### Finding a target substitution energy among point defects in crystals that contain nitrogen

The task: find, among 8 point defects in crystals that contain nitrogen, a crystal whose substitution energy is −1.7 eV, within 0.2 eV. Each candidate gets its own PBEsol calculation in Quantum ESPRESSO.

We already know the change in volume per atom of each candidate from previous calculations. The values are as follows.

```
candidate  crystal structure                      defect  change in volume (%)
VMo3N4                 P-3m1  Ti-doped, cell of 32 atoms                  0.57
Zr2N                P4_2/mnm   P-doped, cell of 24 atoms                  4.16
Ga2InN3                 P3m1  Hg-doped, cell of 24 atoms                  0.33
Hf4C3N                  Cmmm   S-doped, cell of 32 atoms                  2.68
TiMoN2                 P-3m1   C-doped, cell of 36 atoms                  0.44
MoN                 P6_3/mmc   V-doped, cell of 32 atoms                 −0.97
GaInN2                   R3m   C-doped, cell of 28 atoms                  0.62
ZrHf3N4               P4/mmm   O-doped, cell of 32 atoms                  0.02
```

Earlier results on point defects in crystals that contain nitrogen point to a trend: where the change in volume per atom is larger, the substitution energy is mostly higher. This trend guides the choice.

Our first choice, Ti-doped VMo3N4, yields −1.0 eV. Too high. A smaller change in volume per atom should help, so we try O-doped ZrHf3N4 (0.02 %) and get −1.1 eV. We need a lower value, so we choose V-doped MoN, with a smaller change in volume per atom of −0.97 %. Its result is −1.8 eV. So this is the crystal we want. The search takes three runs in total.